# Matching a given mean nearest-neighbour distance among crystals of four elements

Among 12 crystals of four elements, the one with a mean nearest-neighbour distance of 2.066 Å, within 0.030 Å, is sought. Candidates are calculated one after another with r2SCAN, using the unnamed plane-wave code.

The following table gives the known mean atomic mass of every candidate.

```
candidate,structure,mean atomic mass (u)
Na2Sb2S3O3,R3,43.4
Nb2Ag2N3F3,C2,50.1
Mg2ZnCd4S7,R-3m,56.3
CdCu2SiTe4,Aem2,97.2
HfTiZn2O6,R3,45.3
ScAlGa6O12,P1,34.1
Ba3Zr2TiO9,P-3m1,52.4
YAlBN3,P3m1,28.1
TaNbW2Se8,Pm,106.1
AlGaInSb3,Cm,96.1
MgHgH3F,Amm2,41.2
CuCNO,P6_3mc,26.4
```

Earlier results for crystals of four elements show that a higher mean atomic mass mostly goes with a larger mean nearest-neighbour distance. This tendency guided the choice of candidates. The search begins with ScAlGa6O12, which gives 1.858 Å. Since the result is too low, Nb2Ag2N3F3 is chosen next for its higher mean atomic mass of 50.1 u. Its calculated value is 2.050 Å. This crystal is therefore the one sought.